For 10 crystals that contain oxygen, the band gap is not yet known. The crystal that reaches 5.8 eV, within 0.1 eV, is located by calculating the candidates successively with PBE+D2 in Quantum ESPRESSO. The crystal structures had previously been relaxed with PBE+D3(BJ), and these calculations were made on the relaxed structures.

The candidates, together with their known mean atomic mass, are as follows:

\begin{tabular}{lr}
\hline
candidate & mean atomic mass (u) \\
\hline
AlClO (Pmmn) & 26.14 \\
CrMoSO5 (Pm) & 32.50 \\
Ge2CO2 (I-4m2) & 37.85 \\
SnO (P4/nmm) & 67.35 \\
Nb2SeO3 (P3m1) & 52.13 \\
CuSnO2 (P4mm) & 53.56 \\
NbIBrO (C2) & 78.93 \\
ZnSnO2 (P4mm) & 54.02 \\
MgSnO2 (P4mm) & 43.75 \\
GaInO2 (R3m) & 54.14 \\
\hline
\end{tabular}

The choice follows a trend seen in earlier results for crystals that contain oxygen, in which a higher mean atomic mass mostly goes with a smaller band gap.

For GaInO2, the first candidate, the calculation yields 0.2 eV. A lower mean atomic mass is called for, as the last value was too low. For CrMoSO5, with a mean atomic mass of 32.50 u, the calculation gives 1.2 eV. The value lies below the target. The search therefore turns to AlClO, whose mean atomic mass of 26.14 u is lower, and obtains 5.8 eV. This value agrees with the target of 5.8 eV within the tolerance, so this crystal is the one sought.